The question is what biaxial strain in the (001) plane brings the band gap of W4Se7S (Cm) to 1.78 eV, give or take 0.01 eV. It is settled by PBE0@PBE calculations in GPAW. Geometries come from an earlier relaxation with PBE+D3(BJ). No setting other than -3, -2, -1 and 0 % can be run.

First run at 0 %: the result is 1.92 eV. Since the first run sat at the edge of the available settings and its value was too high, the remaining settings all lie on one side. Of these, −1 % is tried next and gives 1.86 eV. On a linear estimate the target lies at about −2.3 %. The nearest setting that can be used is −2 %. It gives 1.78 eV. That is within the tolerance, so the search ends here.